Screening crystals that contain vanadium by mean nearest-neighbour distance

Among 14 crystals that contain vanadium, we look for one with a mean nearest-neighbour distance of 2.648 Å, to within 0.010 Å. Candidates are calculated one after another with rVV10 in the unnamed plane-wave code.

For each candidate, the mean atomic mass is already available:

| candidate | mean atomic mass (u) |
|---|---|
| VSe2 (P-3m1) | 70 |
| VGe2AsS5 (P3m1) | 48 |
| VSe2 (P6_3/mmc) | 70 |
| VGe2PS5 (P3m1) | 43 |
| VMnP2S6 (C2) | 36 |
| HfVPd3S10 (Cm) | 58 |
| VCl2 (C2/m) | 41 |
| V3Se2S4 (P-3m1) | 49 |
| VMoTe3S (P3m1) | 94 |
| VGe2SbS5 (P3m1) | 53 |
| V2Sn2Te5 (P-3m1) | 109 |
| Ti2VSe2S4 (P3m1) | 48 |
| VGe2BiS5 (P3m1) | 63 |
| VMo3Te8 (Pm) | 113 |

In earlier results for crystals that contain vanadium, the mean atomic mass and the mean nearest-neighbour distance mostly rise together: a higher mean atomic mass, a larger mean nearest-neighbour distance. This trend guides the search among the candidates.

1. First candidate: VGe2AsS5, with 2.557 Å.
2. Too low. Next is a crystal with a higher mean atomic mass, namely VGe2BiS5 (63 u), which gives 2.638 Å.

The result is within the tolerance, so this is the crystal that was looked for.